For SnO2 (rutile), the biaxial strain in the (001) plane was sought at which the calculated minimum optical phonon frequency equals 89.09 cm⁻¹ within 2.00 cm⁻¹. All runs used SevenNet-l3i5 in SevenNet. At -2, -1, 0, +1 and +2 %, and at no other setting, runs could be performed.

A value of 101.72 cm⁻¹ is obtained in the first run, at -1 %. With the result too high and no direction yet known, a second calculation at 0 % gives 111.94 cm⁻¹. From a straight line through the two most recent results, the target should be met at roughly -2.2 %. At -2 %, the nearest available setting, the result is 89.41 cm⁻¹. The result meets the target of 89.09 cm⁻¹ within the tolerance, which ends the search.